To find the number of layers at which NbBiC2 (R3m) has an energy above the bulk of 0.503 J/m² (within 0.006 J/m²), I ran a series of PBE+D3(BJ) calculations in GPAW 26.7.0. The available settings are limited to 1, 2, 3 and 4 layers, so the answer has to be taken from among these.

At 3 layers, the calculation gives 0.611 J/m².

The value is above the target. Since one point does not indicate the direction, I tried 4 layers next, which gave 0.622 J/m².

Reversing the direction, the calculation at 1 layer yielded 0.507 J/m².

This lies within the tolerance, so the search ends here.